Searching among crystals of space group P3m1 for a chosen minimum direct gap

Among 11 crystals of space group P3m1, the aim is one with a minimum direct gap of 1.55 eV, give or take 0.10 eV. The minimum direct gap is calculated with SCAN in GPAW 26.7.0 for one candidate after another. As a starting point, here is the mean nearest-neighbour distance of each candidate from earlier calculations.

\begin{tabular}{lr}
\hline
candidate & mean nearest-neighbour distance (Å) \\
\hline
InBN2 & 1.70 \\
Zn2TeS & 2.41 \\
GaBN2 & 1.66 \\
Cd2TeSe & 2.69 \\
Al3AsP2 & 2.38 \\
GaAlAs2 & 2.45 \\
Si3Sn & 2.42 \\
AlBN2 & 1.64 \\
Zn2Cd2SeS3 & 2.43 \\
ZnCdTe2 & 2.68 \\
ZnCdSe2 & 2.50 \\
\hline
\end{tabular}

For crystals of space group P3m1, earlier calculations suggest that the minimum direct gap is mostly smaller when the mean nearest-neighbour distance is larger. The choice of candidates follows that trend.

The search starts with GaAlAs2, which gives 1.08 eV.

To bring the value up, a crystal with a smaller mean nearest-neighbour distance is chosen: Al3AsP2, at 2.38 Å. It gives 2.90 eV.

By a linear estimate from the last two results, the target lies near a mean nearest-neighbour distance of 2.43 Å. The closest remaining candidate is Zn2Cd2SeS3, at 2.43 Å, which yields 1.58 eV.

This crystal fits, and the search ends here.